This search looks for the biaxial strain in the (100) plane that brings the volume per atom of Zr3N2O3 (Cmc2_1) to 14.348 Å³ (tolerance 0.030 Å³). Calculations use PBEsol in VASP 6.6.1. The available settings are limited to -2, -1, 0, +1 and +2 %, and the answer must be sought among these.

We started at 0 % and got 14.181 Å³. With the value too low and knowing that stretching a crystal usually gives it more volume, we step over to +1 %. That run gives 14.331 Å³. Close enough to 14.348 Å³, so we're done.